This section finds the pressure giving ScAl3N4 (P3m1) an effective hole mass of 1.24 mₑ, within 0.01 mₑ, using PBEsol calculations in CP2K. The data set contains runs at 0, 4, 8 and 16 GPa and at no other settings.

Run 1: 0 GPa, result 1.37 mₑ. 8 GPa is run second. The first run used an extreme setting and gave too high a value, which leaves only settings on one side. The value for 8 GPa is 1.30 mₑ.

From the last two points, a straight line predicts the target at about 14.9 GPa. Running at 16 GPa, the nearest available value, gives 1.24 mₑ. This is within the tolerance, and the search ends.